# Finding the pressure that gives Ba3ZnP2O (P4/mmm) the wanted volume per atom

Which pressure gives Ba3ZnP2O (P4/mmm) a volume per atom of 28.9 Å³, within 0.2 Å³? Calculations with r2SCAN in the unnamed code will tell us. The runs available to us cover 0, 1.5, 3 and 4.5 GPa, and nothing in between.

Starting with 0 GPa, the result is 31.3 Å³.
So far the result is too high. We know that pressure lowers the volume per atom. That points us to 3 GPa, which comes out at 29.2 Å³.
Since the step was in the right direction but too small, 4.5 GPa is next, and it gives 28.4 Å³.
So the search ends without a hit. 3 GPa and 4.5 GPa are neighbours, and 28.9 Å³ falls between their results, but neither is within the tolerance. The closer one is 3 GPa, at 29.2 Å³. A straight line between the two reaches 28.9 Å³ at about 3.6 GPa.